This search looks for the biaxial strain in the (010) plane at which the mean nearest-neighbour distance of Zn3PbTe2Se2 (Cm) comes to 2.552 Å, within 0.002 Å, using PBEsol in GPAW 26.7.0. Our setup supports runs at -2.4, -1.2, 0, +1.2 and +2.4 % only.

The first run, at +1.2 %, gives 2.561 Å. Because stretching a crystal usually moves its atoms apart, a result that is too high points to -1.2 % as the next setting. That run gives 2.543 Å. A straight line through the last two runs reaches the target at about 0.0 %. The nearest available setting is 0 %, which gives 2.553 Å. The result matches the target of 2.552 Å within the tolerance, and the search stops after three runs.

All runs described above appear in the table below, in the order in which they ran.

| strain (%) | mean nearest-neighbour distance (Å) |
|---|---|
| 1.2 | 2.561 |
| -1.2 | 2.543 |
| 0 | 2.553 |